The question addressed is at which strain along [010] under uniaxial stress the mean nearest-neighbour distance of ZrWS2 (Pmm2) comes to 2.5170 Å, within 0.0010 Å. It is answered with PBE calculations in GPAW. Only the settings -3, -2, -1 and 0 % are available for runs.

The search is started at 0 %, where 2.5317 Å is obtained.

The value obtained so far is too high. Since stretching a crystal usually moves its atoms apart, -2 % was run next, and 2.5198 Å was obtained.

The change was in the right direction but too small. A further step to -3 % is made and gives 2.5143 Å.

2.5170 Å is bracketed by the results for -3 % and -2 %, two neighbouring settings, but neither result is within the tolerance, so no setting is found. The nearest result, 2.5143 Å, was obtained for -3 %. Interpolation along a straight line between the two gives about -2.5 %.

The runs are summarized in the following table in order of execution.

\begin{tabular}{lr}
\hline
strain (\%) & mean nearest-neighbour distance (Å) \\
\hline
0 & 2.5317 \\
-2 & 2.5198 \\
-3 & 2.5143 \\
\hline
\end{tabular}